Goal: find the biaxial strain in the (100) plane at which the mean nearest-neighbour distance of AlGaCo2 (P4/mmm) is 2.477 Å, give or take 0.001 Å. The calculations are done with PBE in VASP 6.6.1. Runs can only be done at the following settings: -0.8, 0, +0.8 and +1.6 %.

The first run, at 0 %, gives 2.481 Å.

Given that stretching a crystal usually moves its atoms apart, and with the last value too high, the search moves on to -0.8 %. That run gives 2.477 Å.

This falls inside the tolerance, so the search is finished.